### Finding the biaxial strain in the (001) plane that gives TaSiAs (P4/nmm) a chosen volume per atom

This section asks what biaxial strain in the (001) plane brings the volume per atom of TaSiAs (P4/nmm) to 15.96 Å³. A tolerance of 0.02 Å³ applies, and the calculations use PBEsol in VASP 6.6.1. No settings other than -0.5, 0, +0.5 and +1 % can be run.

Starting at 0 %, the calculation returns 15.85 Å³.

So far the value is too low. The relevant fact is that stretching a crystal usually gives it more volume. Accordingly, +0.5 % is tried next. Its result is 15.97 Å³.

This result is within the tolerance. No further run is needed.

The exact target of 15.96 Å³ would correspond to about +0.458 %, by interpolation between the runs.